# The volume per atom of ThGa2 (P6/mmm) as a function of biaxial strain in the (0001) plane

In this example, runs with r2SCAN in the unnamed plane-wave code are made at different settings of biaxial strain in the (0001) plane until the volume per atom of ThGa2 (P6/mmm) lies within 0.03 Å³ of 22.25 Å³. The setting can take only the values -1.5, -0.75, 0, +0.75 and +1.5 %, and each run uses one of these.

The first run, at 0 %, gives 22.19 Å³. The value so far is too low. Since stretching a crystal usually gives it more volume, the next setting is +1.5 %, which gives 22.53 Å³. The results at 0 % and +1.5 % bracket the target. A run at +0.75 %, between them, gives 22.36 Å³. The target of 22.25 Å³ falls between the results of two adjacent settings, 0 % and +0.75 %. Both miss the tolerance. The nearer result belongs to 0 % and is 22.19 Å³. On a straight line between the two results, the target is reached at about +0.26 %.